Among 11 crystals that contain titanium, we seek one with an elastic constant C11 of 381.85 GPa (within 10.00 GPa). Candidates are calculated singly, with SevenNet-l3i5 in SevenNet, until one meets this.

Each candidate's volume per atom, known from earlier work of this kind, is given in the table that follows.

| candidate | volume per atom (Å³) |
|---|---|
| TiCo4Mo (P-6m2) | 12.2 |
| Sc2TiAlO6 (P4/mmm) | 10.6 |
| Ti2TaMoCN3 (P3m1) | 10.5 |
| HfTiCN (P4/mmm) | 11.2 |
| Ce2TiO6 (P-3m1) | 12.2 |
| TiAlCoPt (P4mm) | 13.9 |
| TiAlCuPt (P4mm) | 14.7 |
| TiTaC2 (P4/mmm) | 10.8 |
| HfTi4N5 (R-3m) | 10.0 |
| Ti3GaO6 (R3) | 10.6 |
| TiTaAl5Co (P4/mmm) | 15.2 |

Among crystals that contain titanium, a larger volume per atom has mostly gone together with a lower elastic constant C11 in earlier results, and this is used to choose among the candidates.

We start with Ce2TiO6. Its elastic constant C11 is 261.97 GPa. The result is below the target. We therefore move to a smaller volume per atom and take Ti2TaMoCN3 (10.5 Å³), which gives 381.37 GPa. This is the crystal that was sought, so the search stops after two runs.